Searching single layers for a chosen effective hole mass

Here we have 10 single layers. We want one whose effective hole mass is 1.200 mₑ, give or take 0.100 mₑ. The runs use PBE in Quantum ESPRESSO, one candidate at a time. We already have the minimum direct gap for all candidates from earlier calculations. They are listed below.

| candidate | minimum direct gap (eV) |
|---|---|
| HgBr2 | 2.1 |
| HgCl2 | 2.5 |
| In2NCl | 0.9 |
| GaN | 2.5 |
| Ga2SeS | 2.1 |
| SiPS3 | 1.7 |
| PtO2 | 2.1 |
| HfSe2 | 1.5 |
| SrGeO2 | 2.5 |
| BaGeO2 | 2.2 |

We choose the next candidate with a rule from earlier results. For single layers, the effective hole mass is mostly larger when the minimum direct gap is larger.

Our first choice is BaGeO2. The calculated effective hole mass is 1.940 mₑ. This is too high. So we pick a crystal with a smaller minimum direct gap: HgBr2, with 2.1 eV. It gives 1.234 mₑ. This is the crystal we want. It took two runs to find it.